Among 12 crystals that contain tungsten, I looked for one with a maximum zone-centre phonon frequency without LO shift of 263 cm⁻¹ (within 20 cm⁻¹), calculating candidates one by one with PET-OMat-S in UPET.

For each candidate, the mean nearest-neighbour distance from earlier calculations is as follows.

<table>
<tr><th>candidate</th><th>structure</th><th>mean nearest-neighbour distance (Å)</th></tr>
<tr><td>TiW2MoSi8</td><td>Cmmm</td><td>2.6237</td></tr>
<tr><td>Hf2W2N5</td><td>C2/m</td><td>2.1125</td></tr>
<tr><td>WSi2</td><td>P6/mmm</td><td>2.5346</td></tr>
<tr><td>WMoO6</td><td>P2_1</td><td>1.8209</td></tr>
<tr><td>WSBr</td><td>F-43m</td><td>2.5215</td></tr>
<tr><td>Ru6WMo</td><td>P-6m2</td><td>2.6911</td></tr>
<tr><td>Ta4W3</td><td>R-3m</td><td>2.7663</td></tr>
<tr><td>VW2N3</td><td>P-6m2</td><td>2.1485</td></tr>
<tr><td>WN</td><td>NiAs type</td><td>2.2006</td></tr>
<tr><td>TaW7N8</td><td>Fmm2</td><td>2.2055</td></tr>
<tr><td>Zn2FeW</td><td>P4/mmm</td><td>2.6421</td></tr>
<tr><td>HfW4C5</td><td>R-3m</td><td>2.1898</td></tr>
</table>

Earlier results for crystals that contain tungsten show that those with a larger mean nearest-neighbour distance mostly have a lower maximum zone-centre phonon frequency without LO shift, and this is used to guide the choice of candidates.

The calculation for TiW2MoSi8, the first candidate, gives 417 cm⁻¹. Since the result is above the target, I chose a crystal with a larger mean nearest-neighbour distance, namely Ta4W3 (2.7663 Å), which gave 172 cm⁻¹. Draw a straight line through the last two points. It reaches the target at a mean nearest-neighbour distance of roughly 2.7133 Å. Ru6WMo, at 2.6911 Å, is the closest match left. It gives 215 cm⁻¹. A linear estimate from the last two results points to a mean nearest-neighbour distance near 2.6072 Å. The closest remaining candidate is Zn2FeW, at 2.6421 Å, which gives 238 cm⁻¹. After four runs, the search has not found a suitable crystal. The results and the guiding rule place the wanted mean nearest-neighbour distance between 2.6237 Å and 2.6421 Å, yet no candidate left to try lies in that interval. The nearest value came from Zn2FeW, with 238 cm⁻¹.